The aim is to determine at which biaxial strain in the (11-20) plane the volume per atom of GaMo2C (P6_3/mmc) reaches 13.286 Å³, within 0.020 Å³. This is addressed with calculations at the PET-OMat-S level in UPET. Calculations are available only at -3.6, -2.4, -1.2 and 0 %.

The search begins at 0 %, where the result is 13.452 Å³. Stretching a crystal usually gives it more volume, as is known. As the value so far is too high, the search continues with −1.2 %, which produces 13.278 Å³. This lies within the tolerance, and no further runs are required.